The thickness of a film with (10-10) faces is sought at which the mean nearest-neighbour distance of AuSn (NiAs type) comes to 2.8105 Å (tolerance 0.0006 Å). Method: PET-OMat-S in UPET. The calculations can be run at 3.8, 7.5, 11.3 and 15 Å and at no other setting.

A first run at 11.3 Å yields 2.8133 Å. This is too high. To find the direction, a second run at 3.8 Å gives 2.8101 Å. The result is close enough to 2.8105 Å, so the search is complete after two runs.